Which pressure brings the minimum direct gap of Zr3PbO4F6 (Fm-3m) to its target value

At what pressure does the minimum direct gap of Zr3PbO4F6 (Fm-3m) come to 3.305 eV, within 0.008 eV? To answer this, we ran calculations with PBEsol in Quantum ESPRESSO at a sequence of settings. Only the settings 0, 4, 8, 12 and 16 GPa were available for runs, and no values between them have been computed.

A first run at 0 GPa yielded 3.474 eV. After the first run, made at an extreme of the range, came out too high, the direction of the search was fixed, and the following run at 8 GPa produced 3.433 eV. The last step went in the right direction but not far enough, so we continued further to 16 GPa, which gave 3.307 eV. This lies within the tolerance, so the search ended here after three runs.